# Finding a crystal with a given elastic constant C44 among crystals that contain lead

We search 9 crystals that contain lead for a crystal whose elastic constant C44 is 77.4 GPa to within 2.0 GPa. Each candidate is calculated separately with PBE+U, using the unnamed code.

From earlier calculations we already know the volume per atom of every candidate, as the following table shows.

```
candidate                  volume per atom (Å³)
PbZrO3 (cubic perovskite)                  14.7
HfPbO3 (cubic perovskite)                  14.5
La2HfPbO6 (R-3)                            16.7
La2ZrPbO6 (R-3)                            16.8
La2TiPbO6 (R-3)                            15.5
PbTiO3 (cubic perovskite)                  12.5
La2SnPbO6 (R-3)                            16.6
Ba2TiPbO6 (P4/mmm)                         14.6
SnPbO3 (cubic perovskite)                  14.0
```

For crystals that contain lead, earlier results suggest that the elastic constant C44 is mostly lower where the volume per atom is larger. We use this as a guide.

Starting with La2TiPbO6, we obtain 32.9 GPa. Because the last result is too low, the next choice is PbTiO3, a crystal with a smaller volume per atom (12.5 Å³). It gives 98.5 GPa. We next take SnPbO3, whose volume per atom of 14.0 Å³ is closest to the linear estimate of 13.5 Å³ from the last two results. It gives 76.5 GPa. This matches the target of 77.4 GPa within the tolerance, so this crystal is the one we were looking for, found after three runs.